The question addressed here is what pressure gives BP (zinc blende) a bulk modulus of 239 GPa, allowing a deviation of 4 GPa. It is answered by calculations with PET-OMAD-S in UPET. The available settings are limited to 0, 5, 10 and 20 GPa.

The value obtained at 0 GPa, the starting point, is 160 GPa. With the first run at the outermost setting and its value too low, only settings on the opposite side are left to consider. The next run, at 10 GPa, gives 198 GPa. From a linear estimate based on the last two runs, about 20.8 GPa is expected to give the target. The calculation is therefore run at 20 GPa and returns 238 GPa. The result is within the tolerance, so no further runs are needed. The search required three runs in total.